There are 13 crystals of space group C2/m to choose from. The target is a density of 5.31 g/cm³, with a tolerance of 0.20 g/cm³. The candidates are calculated one after another with SevenNet-l3i5 in SevenNet.

Each candidate has a known mean atomic mass. These values are given below.

```
candidate  mean atomic mass (u)
LiSc2AuO4                  44.7
TiNb3S8                    48.6
Na6ZnSn2                   49.0
Mg3Zn2O5                   28.4
Pb5Se3S2                  133.7
Mg4ZrSiO8                  24.6
Sn2Te5                    125.1
LaGaAu2O4                  83.3
Zr2Ti3N5                   39.6
La2YCu3O6                  54.4
Mg4Zn3O7                   29.0
Sr4NbSbO8                  49.5
Sn5Se3S2                   89.5
```

Among crystals of space group C2/m, a higher mean atomic mass mostly goes with a higher density. This is known from earlier results. It helps us choose the next candidate.

The first crystal to be calculated is LaGaAu2O4. It gives 8.58 g/cm³.

The last result is above the target. So I looked for a lower mean atomic mass. Mg4ZrSiO8 has a mean atomic mass of 24.6 u and gives 3.67 g/cm³.

A linear estimate from the last two results gives a mean atomic mass of about 44.2 u. The closest remaining candidate is LiSc2AuO4, at 44.7 u. Its result is 5.45 g/cm³.

The target of 5.31 g/cm³ is met within the tolerance. The search over crystals took three runs.